Searching among sheets that contain sulfur for a wanted electron affinity

Here we search 11 sheets that contain sulfur for one with an electron affinity of 5.661 eV, with a tolerance of 0.040 eV. Each step is an LDA calculation in GPAW 26.7.0 for a single candidate. The structures used here were relaxed beforehand with PBE+D3(BJ), another method. The table below lists the band gap of each candidate, taken from earlier calculations.

| candidate | form | band gap (eV) |
|---|---|---|
| SnP2S6 | 2 layers | 1.08 |
| ZrHf2S6 | 4 layers | 0.86 |
| ZrHf3Se4S4 | single layer | 0.50 |
| ZrS2 | 2 layers | 0.80 |
| Hf3TiS8 | single layer | 0.56 |
| SnS2 | parallel, S over Sn | 1.20 |
| Zr3HfS8 | 2 layers | 0.89 |
| Li3AlGa2S6 | 3 layers | 1.92 |
| In3Se2S | single layer | 1.58 |
| HfSn2S6 | single layer | 0.80 |
| Sb2S3 | 3 layers | 0.30 |

Among sheets that contain sulfur, earlier results show that the electron affinity is mostly smaller when the band gap is larger. This guides our choice of candidate.

Starting with SnP2S6, we get an electron affinity of 5.293 eV.

We are below the target, so we go to Hf3TiS8, whose band gap of 0.56 eV is smaller. This gives 5.788 eV.

Too high. The next candidate should have a larger band gap, so we take ZrS2, at 0.80 eV, and get 5.732 eV.

To bring the value down toward the target, we try Zr3HfS8, with a larger band gap of 0.89 eV. The result is 5.641 eV.

This lies within the tolerance, so the search ends with this crystal.